The question is this. Which of 13 crystals that contain tin has a formation energy of 0.0983 eV/atom, within 0.0200 eV/atom? The formation energy is calculated for one candidate at a time, with PET-OMat-S in UPET. Earlier calculations give the mean nearest-neighbour distance for every candidate. The following table lists them.

```
candidate    structure  mean nearest-neighbour distance (Å)
Zn2SiSnN4           Pc                               1.8747
Si2Ge2SnC        I-4m2                               2.2618
Cu5AuSn6         P-3m1                               2.6464
Ni2CuAg3Sn2         Pm                               2.7048
SiGe4Sn3         P-43m                               2.5553
Mn2SiSn          P-6m2                               2.4997
Ti3Sn         P6_3/mmc                               2.9205
CoCu2Sn           P4mm                               2.5529
Sn4PbS5         I4/mmm                               2.8876
Ge2Sn2TeS3        Pmmm                               2.8455
CdSnTe2           R-3m                               3.1074
Si4GeSn          I-4m2                               2.4340
AuPd3Sn4          C2/m                               2.7604
```

Earlier results suggest a rule that holds for crystals that contain tin. Where the mean nearest-neighbour distance is larger, the formation energy is mostly lower. We follow this rule in choosing candidates. A first calculation, for Ti3Sn, gives a formation energy of -0.3059 eV/atom. The value is too low. A smaller mean nearest-neighbour distance is called for, so Si4GeSn comes next (2.4340 Å). The result is 0.0946 eV/atom. This crystal meets the requirement, and the search ends.